We search 10 crystals of space group P-4m2 for a band gap of 1.9 eV within 0.1 eV, computing one candidate at a time with HSE06 in the unnamed code.

Previous calculations supply the formation energy of all candidates, listed below.

| candidate | formation energy (eV/atom) |
|---|---|
| TaAl2W5 | -0.12 |
| Ga3CuP2Se2 | -0.57 |
| Nb6CoRh | -0.14 |
| Ga3CuP2Te2 | -0.43 |
| Al3CuP2S2 | -0.85 |
| Zn2TeSe | -0.72 |
| Zn2SeO | -1.06 |
| Ga3CuP2S2 | -0.61 |
| RhIrMo6 | -0.01 |
| NbAl2W5 | -0.12 |

Past results for crystals of space group P-4m2 guide the search. In these crystals a higher formation energy mostly means a smaller band gap.

For Al3CuP2S2, the first candidate, you obtain 2.3 eV.

Since the value exceeds the target, Ga3CuP2S2 comes next, with a higher formation energy of -0.61 eV/atom. It gives 1.8 eV.

Ga3CuP2S2 meets the target with 1.8 eV, after two runs.